I looked for the biaxial strain in the (0001) plane at which the band gap of MoSe2 (P6_3/mmc) hits 0.583 eV (tolerance 0.010 eV), using MS2 in GPAW 26.7.0. All structures had been relaxed with PBE+D3(BJ) before these runs. Runs are only available at 0, +1.2, +2.4 and +3.6 %.

At 0 % the result is 0.827 eV. The value from the first run, at the edge of the available settings, is too high. That leaves one direction only, and +1.2 % gives 0.800 eV. That moved the right way but too little. At +3.6 % I get 0.579 eV. That meets the target of 0.583 eV within the tolerance, so no further runs are needed.